I tried to identify which of 8 crystals of space group P-43m has a maximum zone-centre phonon frequency without LO shift matching 605 cm⁻¹ within 20 cm⁻¹. For this I ran LDA calculations in VASP, one candidate at a time.

From earlier calculations, I already knew the bulk modulus of each candidate. These values are listed here:

```
candidate  bulk modulus (GPa)
Na2Cd3Te4               33.25
In4Sb3P                 51.00
Cd4Te3Se                48.75
Hg4Te3Se                49.34
InB3N4                 291.71
Si3SnC4                203.18
Na2Zn3Te4               37.74
Na2Ca3Te4               21.56
```

For crystals of space group P-43m, earlier results suggest that the maximum zone-centre phonon frequency without LO shift is mostly higher when the bulk modulus is higher. I used this rule to pick candidates.

The first candidate I calculated was InB3N4, and its maximum zone-centre phonon frequency without LO shift came out as 1013 cm⁻¹. This was too high, so I chose a crystal with a lower bulk modulus next: Si3SnC4, whose bulk modulus is 203.18 GPa. It gave 797 cm⁻¹. Since the result was above the target, I moved to a lower bulk modulus and tried In4Sb3P (51.00 GPa), which gave 281 cm⁻¹. In the end, the search gave no crystal in the range I needed. My results and the search rule placed the wanted bulk modulus between 51.00 GPa and 203.18 GPa, and none of the candidates still open to me has a value there. The nearest result I obtained belongs to Si3SnC4, with 797 cm⁻¹.